The target is a maximum zone-centre phonon frequency without LO shift of 526.66 cm⁻¹ (within 0.60 cm⁻¹) for MgZnO2 (P-4m2). Calculations with PBE in VASP locate the required biaxial strain in the (001) plane. Runs are available at -1.5, -0.75, 0, +0.75 and +1.5 % and at no intermediate values.

At -0.75 %, the initial calculation yields 519.66 cm⁻¹. This is too low, and one run does not indicate the direction, so a second run at +0.75 % follows. It gives 515.37 cm⁻¹. The last step went the wrong way, so -1.5 %, on the other side, is next. It gives 526.76 cm⁻¹. This value is within the tolerance, and the search stops here after three runs.